**Crystals of space group P-3m1 that contain oxygen: a search on maximum zone-centre phonon frequency without LO shift**

Which of 9 crystals of space group P-3m1 that contain oxygen gives a maximum zone-centre phonon frequency without LO shift of 467.1 cm⁻¹? We accept results within 9.0 cm⁻¹. Calculations use MACE-MPA-0 in MACE, one candidate at a time. Earlier calculations cover the mean nearest-neighbour distance of each candidate. The values are collected in this table.

```
candidate   mean nearest-neighbour distance (Å)
ZrPb2O6                                   2.272
Sr3Ti2SnO9                                2.135
GaAg2BiO4                                 2.132
SrCa3Nb2O9                                2.114
Sc2GaInO6                                 2.081
La2YTi3O9                                 2.113
HfCdCu2O4                                 1.898
LaSc2BiO6                                 2.144
ScIn2BiO6                                 2.170
```

For crystals of space group P-3m1 that contain oxygen, earlier results link mean nearest-neighbour distance and maximum zone-centre phonon frequency without LO shift. As the mean nearest-neighbour distance rises, the maximum zone-centre phonon frequency without LO shift usually falls. The choice follows that link.

First up is GaAg2BiO4, with a maximum zone-centre phonon frequency without LO shift of 564.5 cm⁻¹.

This is too high. So we pick a crystal with a larger mean nearest-neighbour distance: ScIn2BiO6, at 2.170 Å. It gives 577.3 cm⁻¹.

ScIn2BiO6 went the wrong way. The mean nearest-neighbour distance alone does not decide the outcome. Since the value is too high, we look for a larger mean nearest-neighbour distance. ZrPb2O6 has 2.272 Å. It gives 472.9 cm⁻¹.

The result is close enough to the target. So this crystal is the one we wanted.